This entry seeks the strain along [111] under uniaxial stress at which GaAs (zinc blende) has a density of 5.005 g/cm³. A deviation of 0.007 g/cm³ is accepted. The runs use PBE in GPAW. Runs are available only at the following settings: -4.5, -3, -1.5 and 0 %.

Run one is at -1.5 %. It gives 5.053 g/cm³. The value so far is too high. It is known that stretching a crystal usually lowers its density. The next setting is chosen on the side this points to. That setting is 0 %. It gives 5.008 g/cm³. The tolerance is met. The search is complete after two runs.